### Finding the biaxial strain in the (001) plane that gives Ti2VWSi8 (C222) a chosen volume per atom

What biaxial strain in the (001) plane brings the volume per atom of Ti2VWSi8 (C222) to 12.786 Å³? We accept anything within 0.030 Å³ and find it with r2SCAN calculations in VASP 6.6.1. Keep in mind that runs are possible only at -3, -2, -1 and 0 %, and at no other setting.

A first run at 0 % gives 13.424 Å³. The value so far is too high. We know that stretching a crystal usually gives it more volume, so the next setting should be on the side this points to. That is -1 %, and it gives 13.203 Å³. The linear estimate from the last two runs is about -2.9 %. We take -3 %, the nearest setting we have, which gives 12.771 Å³. That is within the tolerance, and the search stops after three runs.